Using PBEsol in Quantum ESPRESSO, I searched for the pressure at which the calculated Grüneisen parameter of TiAl (P4/mmm) equals 1.388 to within 0.005. Calculations can be carried out only at the following settings: 0, 2, 4, 6 and 8 GPa.

My first run used 8 GPa and gave a value of 1.292. My first run, at an end of the range of settings, fell short of the target. With every remaining setting on one side of it, I continued with 6 GPa and obtained 1.316. A linear estimate from the last two runs places the target near 0.0 GPa. I therefore ran at 0 GPa, the closest setting available, and obtained 1.391. This lies within the tolerance around the target of 1.388, so I ended the search after three runs.